# Tuning the lattice parameter a of AlP (zinc blende) by share of P replaced by As

This search finds the share of P replaced by As that brings the lattice parameter a of AlP (zinc blende) to 5.6799 Å, with a tolerance of 0.0100 Å. All runs were done with r2SCAN in VASP 6.6.1. Only the settings 0, 25, 50, 75 and 100 % can be used here, so any value in between has to be judged from these runs.

Run 1 is at 50 % and yields 5.5724 Å.

Too low. One run is not enough to know which way to go, so the next run is at 100 %. It gives 5.6761 Å. That meets the target within the tolerance, which ends the search after two runs.